Below, 13 crystals that contain vanadium are examined one at a time until one has a formation energy within 0.08 eV/atom of -2.22 eV/atom. Each formation energy is calculated with PBEsol in VASP 6.6.1. The table below lists the mean nearest-neighbour distance of each candidate, taken from earlier calculations.

| candidate | structure | mean nearest-neighbour distance (Å) |
|---|---|---|
| V2AuBiO6 | Pmm2 | 1.9181 |
| VNiSi4 | R-3m | 2.3406 |
| VGaO4 | P2/c | 1.8124 |
| Zr2VC3 | Immm | 2.2088 |
| HfTaVSi6 | P2 | 2.5349 |
| ScVCu2 | P4/mmm | 2.6111 |
| V7WN8 | P-3m1 | 2.0550 |
| TaNb3V2C6 | C2/m | 2.1365 |
| V2AsC | P6_3/mmc | 2.1698 |
| TiVC2 | P4/mmm | 2.0982 |
| VCrO4 | Cmcm | 1.7512 |
| V3WO8 | Cmmm | 1.9244 |
| La2VMnS6 | Fm-3m | 2.4713 |

In earlier results for crystals that contain vanadium, the formation energy was mostly higher when the mean nearest-neighbour distance was larger. The next candidate is chosen with this in mind. The first candidate is La2VMnS6, whose formation energy comes out at -1.32 eV/atom. The value is too high, which points to a smaller mean nearest-neighbour distance. The next choice, V2AsC at 2.1698 Å, yields -0.63 eV/atom. The rule of thumb fails for V2AsC, whose result lies further from the target. So the mean nearest-neighbour distance is not the only thing that counts. We continue the search. Since the result exceeds the target, the next choice is VCrO4, whose mean nearest-neighbour distance of 1.7512 Å is smaller. It yields -2.24 eV/atom. This is the crystal we were looking for, and the search ends here.